Target: an elastic constant C44 of 32 GPa, within 1 GPa, among 9 crystals that contain zinc. Candidates are computed one by one using PET-OMAD-S in UPET 0.3.1. The volume per atom of each candidate is known from earlier calculations and listed below.

```
candidate                  volume per atom (Å³)
ZnHgSiSe4 (I-4)                            24.1
HfZn3 (Cu3Au type)                         15.8
NaZnF3 (cubic perovskite)                  12.7
SrZn2As2 (P-3m1)                           21.8
MgZnCd2S4 (P3m1)                           22.8
ZrZnCu2Se4 (I-4)                           22.5
CaZnC2O6 (R-3)                             10.7
ZnHgSe2 (P3m1)                             25.4
MgZnCdSe3 (P3m1)                           25.5
```

Earlier results for crystals that contain zinc show that those with a larger volume per atom mostly have a lower elastic constant C44, which guides the choice.

We start with MgZnCdSe3, which gives 14 GPa.

Since the value is too low, we pick SrZn2As2 with its smaller volume per atom (21.8 Å³) and obtain 30 GPa.

Below the target, hence HfZn3 next, whose volume per atom of 15.8 Å³ is smaller. Result: 76 GPa.

After three runs, the search stops without a find. Going by the results and the search rule, the volume per atom should be between 15.8 Å³ and 21.8 Å³, and none of the remaining candidates has a value in that range. The closest was SrZn2As2, with 30 GPa.